At which biaxial strain in its plane does the film height of GaInSeS (single layer) come to 4.97 Å, within 0.01 Å? Calculations with PET-OMat-S+D3(BJ), performed in UPET, are used to answer this. Only the following settings can be evaluated: -1.5, 0, +1.5 and +3 %.

The search begins at 0 %, which gives 5.03 Å.

With the value too high and only one run available, the correct direction is unknown. A run at +1.5 % gives 4.98 Å. This is within the tolerance of the target, and the search ends.